### Screening crystals of space group I4/mmm that contain silver for a target minimum optical phonon frequency

The question was which of these 16 crystals of space group I4/mmm that contain silver has a minimum optical phonon frequency of 84 cm⁻¹, give or take 3 cm⁻¹. I ran the candidates one by one with EAM in LAMMPS.

Earlier calculations give the volume per atom for each candidate:

```
candidate	volume per atom (Å³)
Cu2AgAu	14.6
AlAg8	17.0
Co3Ag	12.9
Cu4Ag5	15.2
Ta4Ag	18.2
Co2Ag	13.3
NiAg3	15.9
Ag3Au5	16.8
Cu2AgPt	13.5
Ag3Pd	16.3
Ag5Pd3	16.0
AgPd3	15.2
Ag5Au4	16.9
Co2NiAg	12.9
CuAg3	16.0
AgW4	16.4
```

Earlier results for crystals of space group I4/mmm that contain silver show that those with a larger volume per atom mostly have a lower minimum optical phonon frequency. I used that to pick the next candidate. The first candidate was AgW4. Its minimum optical phonon frequency came out at 105 cm⁻¹. That is too high, so I picked a crystal with a larger volume per atom: Ta4Ag, at 18.2 Å³. It gave 82 cm⁻¹. That matches 84 cm⁻¹ within the tolerance. This is the one. It took two runs.